# Tuning the change in volume per atom of Na2NbNO6 (R32) by pressure

This memo records a search for the pressure at which Na2NbNO6 (R32) reaches a change in volume per atom of -20.7 %, give or take 0.6 %. All runs use SevenNet-l3i5 in SevenNet. Runs are available only at 2.5, 5, 7.5 and 10 GPa.

The first run, at 10 GPa, gives -21.9 %.

I began at one end of the available settings. The value was too low, so the only settings left to try were on one side, and I continued with 5 GPa. It gave -14.6 %.

The results at 5 GPa and 10 GPa lie on either side of the target, so the next setting is 7.5 GPa. It yields -18.7 %.

The search ends without a match. Between the neighbouring settings 7.5 GPa and 10 GPa the result crosses -20.7 %, but neither run is within tolerance. I record 10 GPa as the closest, with -21.9 %, and estimate by straight-line interpolation that -20.7 % would be reached at about 9.1 GPa.

Below is a summary of each run mentioned so far, kept in the order they were made.

<table>
<tr><th>pressure (GPa)</th><th>change in volume (%)</th></tr>
<tr><td>10</td><td>-21.9</td></tr>
<tr><td>5</td><td>-14.6</td></tr>
<tr><td>7.5</td><td>-18.7</td></tr>
</table>